This memo tracks a search over 14 films that contain arsenic. Target work function: 4.24 eV, within 0.03 eV. Runs use PBE in the unnamed plane-wave code, one crystal at a time. The candidates and their mean nearest-neighbour distance, as found in earlier calculations, are as follows.

```
candidate         crystal structure                    film  mean nearest-neighbour distance (Å)
CrAs(010)                      Pnma                   3.6 Å                               2.4437
CuAsS(010)                     Pnma                   3.8 Å                               2.2266
CoAs(010)                      Pnma                   7.0 Å                               2.2896
Sr4As2O(100)                      –  7 Å, Sr at the surface                               2.7529
CsVAs2Te7(100)                   C2                  10.6 Å                               2.7095
HfFe2Ni2As2(001)                  –  8 Å, Fe at the surface                               2.4469
HfNi4As2(001)              P4_2/mnm                   3.8 Å                               2.3969
Al5GaAs6(100)                  C2/m                   6.7 Å                               2.5754
In3AsP2(110)                   P4mm                   8.5 Å                               2.5924
NiAs(11-20)               NiAs type                   9.1 Å                               2.3608
Ta2AsP(100)                    Imm2                   5.1 Å                               2.4941
Nb2AsP(010)                    Imm2                   6.9 Å                               2.5146
W3AsC2(11-20)                     –  9 Å, As at the surface                               2.1327
TiMnSbAs(11-20)                P3m1                   3.7 Å                               2.5411
```

For films that contain arsenic, earlier results show a trend: those with a larger mean nearest-neighbour distance mostly have a smaller work function. The search uses this.

1. Start: Al5GaAs6(100), with a work function of 4.53 eV.
2. The result is above target. We move to a larger mean nearest-neighbour distance and pick CsVAs2Te7(100) (2.7095 Å). Result: 4.42 eV.
3. Too high. Next is a crystal with a larger mean nearest-neighbour distance: Sr4As2O(100), at 2.7529 Å. It gives 2.93 eV.

The search ends here without a match. The expected mean nearest-neighbour distance lies between 2.7095 Å and 2.7529 Å. This follows from the data collected and the rule used to pick candidates. The untried candidates all lie outside this range. CsVAs2Te7(100) came closest, with 4.42 eV.